**Biaxial strain in the (0001) plane as a handle on the band gap of Bi3SbTe6 (R3m)**

The task is to find the biaxial strain in the (0001) plane that brings the band gap of Bi3SbTe6 (R3m) to 0.359 eV, within 0.008 eV, using LDA in VASP 6.6.1. For the structures, we used ones already relaxed with r2SCAN+D3(BJ), a separate method from the one used here. The runs available to us cover -1.5, -1, -0.5 and 0 %, and nothing in between.

Starting with 0 %, the result is 0.258 eV.

Look at where we started: an end of the range, and the value was already too low. Only one direction is left, so we go to -0.5 %, which gives 0.296 eV.

Put a straight line through the last two results and it crosses the target around -1.33 %. The closest setting on offer is -1.5 %, which gives 0.374 eV.

With the target somewhere between -1.5 % and -0.5 %, we pick -1 % between them, and the result is 0.336 eV.

Between -1.5 % and -1 % the result crosses 0.359 eV, but those are neighbouring settings and neither lands within the tolerance. We stop here. The best we have is -1.5 %, giving 0.374 eV, and a linear estimate puts the crossing at about -1.30 %.